At which share of P replaced by As does the volume per atom of LiZnP (half-Heusler) come to 16.1 Å³, within 0.1 Å³? I used PBEsol calculations in VASP 6.6.1 to find out. The answer has to come from runs at 0, 25, 50, 75 and 100 %, as I cannot run at any other setting.

I started at 75 %, which gives 16.5 Å³. That is too high, and one run does not show which way to go, so I made a second run at 50 %. It gives 16.1 Å³. The result meets the target of 16.1 Å³ within the tolerance, so the search ends after two runs.